# Tuning the mean nearest-neighbour distance of Cd4Te3Se (Cm) by biaxial strain in the (100) plane

Which biaxial strain in the (100) plane brings the mean nearest-neighbour distance of Cd4Te3Se (Cm) to 2.7707 Å, within 0.0020 Å? PET-OMat-S calculations in UPET 0.3.1 are made at several settings to find out. The available settings are limited to -2.4, -1.2, 0, +1.2 and +2.4 %.

A first calculation at 0 % yields 2.7826 Å. It is known that stretching a crystal usually moves its atoms apart. The value so far being too high, −1.2 % was chosen next and gave 2.7701 Å. The target of 2.7707 Å is met within the tolerance, and the search is complete. By interpolation, the value of exactly 2.7707 Å corresponds to about −1.14 %.